A step-by-step screen of crystals of space group R3m that contain chlorine for a wanted density

Our question is which of 12 crystals of space group R3m that contain chlorine has a density of 3.56 g/cm³, allowing a tolerance of 0.10 g/cm³. We calculate the density with PBEsol in SIESTA, one candidate after another. The table below gives the mean atomic mass of each candidate, a value we already know before the search begins.

| candidate | mean atomic mass (u) |
|---|---|
| Y2Ni3SbCl | 73.0 |
| LaTlAsCl | 113.4 |
| BaHfCCl | 90.8 |
| CsLaAsCl | 95.5 |
| LuScPCl | 71.6 |
| NiAgAsCl | 69.2 |
| NiAgPCl | 58.2 |
| Cu3TeS3Cl | 56.2 |
| Y2Ni3AsCl | 66.3 |
| NaScNCl | 29.4 |
| Pb2ClF3 | 84.5 |
| LiScNCl | 25.3 |

To choose among the candidates, we rely on earlier results for crystals of space group R3m that contain chlorine. In those, a higher mean atomic mass has mostly been accompanied by a higher density. A first calculation for Y2Ni3SbCl gives 6.75 g/cm³. The result is too high. Following our rule, we turn to LiScNCl, which has a lower mean atomic mass of 25.3 u, and obtain 3.05 g/cm³. A linear estimate from the last two results gives a mean atomic mass of about 31.9 u. The closest remaining candidate is NaScNCl, at 29.4 u. The result is 3.09 g/cm³. This is too low, so we next try a crystal with a higher mean atomic mass: Cu3TeS3Cl, whose mean atomic mass is 56.2 u. It gives 4.73 g/cm³. At this point the search has come to an end without a match. Judging from the results so far and the rule that guided the search, the crystal we are looking for should have a mean atomic mass between 29.4 u and 56.2 u. However, none of the candidates we have not yet tried falls in that range, so there is nothing left to test. The closest result we obtained was that of NaScNCl, at 3.09 g/cm³, after four runs in total.